Choosing among crystals that contain sulfur by minimum direct gap

In this exercise, the minimum direct gap of 11 crystals that contain sulfur is calculated one candidate at a time, using PBE0 in VASP, until one comes within 0.08 eV of 3.71 eV. Each crystal structure was first relaxed with PBE, and the calculations were then performed on the relaxed structures.

For every candidate, the mean atomic mass is already known and is given in the following table.

```
candidate,structure,mean atomic mass (u)
HfSO5,Pnma,42
Mg4TeSe2S,P3m1,52
CdHgTeS,P3m1,118
MgCu2SiS4,Pmn2_1,38
ScAgS2,R3m,54
Mg2Hg3SeS4,R3m,86
TaPb2AsS6,C2/m,86
TaPb2BiS6,C2/m,100
SnSO5,Pnma,33
Zn3PbTe2SeS,Cm,96
HfSeS,R3m,97
```

Previous work on crystals that contain sulfur shows that a higher mean atomic mass mostly comes with a smaller minimum direct gap, which gives us a sensible order in which to try the candidates.

For TaPb2AsS6, the first candidate, the calculated minimum direct gap is 1.77 eV.

Since the value is too low, we try Mg4TeSe2S, whose mean atomic mass is lower at 52 u. The result is 3.11 eV.

A straight line through the last two results puts the target at a mean atomic mass of about 37 u. Of the remaining candidates, MgCu2SiS4 comes nearest (38 u), and it gives 3.69 eV.

The target of 3.71 eV is met within the tolerance, so this is the crystal we wanted.